For SnS2 (CdI2 type), the aim is a phonon-limited hole mobility at 300 K in the strained plane of 47.86 cm²/(V s) within 2.00 cm²/(V s), reached by varying the biaxial strain in the (0001) plane. The runs use PBE+D3(BJ) in Quantum ESPRESSO. The mobility also draws on other calculations: HSE06 bands from VASP, and GGA electron–phonon couplings from Quantum ESPRESSO. Runs can be carried out at -3, -2, -1 and 0 %, and at no other setting.

The search begins at 0 %, where the result is 5.67 cm²/(V s). The value from the first run, made at the end of the available range, is too low. The search accordingly moves to the settings that remain on one side, beginning with -2 %, which gives 36.69 cm²/(V s). Following a straight line through the two latest results leads to about -2.7 %. The nearest setting, -3 %, produces 48.55 cm²/(V s). This is within the tolerance, and the search ends after three runs.